Using PBE in GPAW 26.7.0, we searched for the share of Ba replaced by Pb giving a density of 7.7 g/cm³ for BaTiO3 (R3m), to within 0.1 g/cm³. The available runs covered 0, 33.3, 66.7 and 100 % and no other settings.

The first run, at 66.7 %, gave 7.1 g/cm³. The value was below the target, and the direction was not yet known, so we tried 33.3 % next. This gave 6.4 g/cm³. Following a straight line through the previous two runs to about 95 %, we ran at the nearest setting, 100 %, and obtained 7.8 g/cm³. It was within the tolerance, so the search stopped there.